### The volume per atom of Zn6SeS5 (P3m1) as a function of biaxial strain in the (0001) plane

At which biaxial strain in the (0001) plane does the volume per atom of Zn6SeS5 (P3m1) reach 19.79 Å³, within 0.03 Å³? This is answered here by calculations with Stillinger-Weber in LAMMPS 22 Jul 2025. For reference, the available settings are -3, -2, -1 and 0 %, and no others.

The search starts at 0 %, with a result of 20.32 Å³. The value so far is too high. Since stretching a crystal usually gives it more volume, the next run moves to -1 %, which gives 20.12 Å³. A linear estimate from the last two runs puts the target near -2.7 %. The closest setting that can be used is -3 %, and it gives 19.77 Å³. This lies within the tolerance, so the search ends after three runs.